We seek the share of La replaced by Sc at which the lattice parameter c of LaLuS3 (Pnma) comes to 6.5240 Å, within 0.0200 Å. Each run is a calculation with PET-OMAD-S in UPET 0.3.1. Runs are possible at 0, 25, 50, 75 and 100 % and at no other setting.

A first calculation at 75 % gives 6.3064 Å. The value falls short of the target. To learn the direction, we try 25 %, which gives 6.5242 Å. With this result the target is met within the tolerance. In total the search took two runs.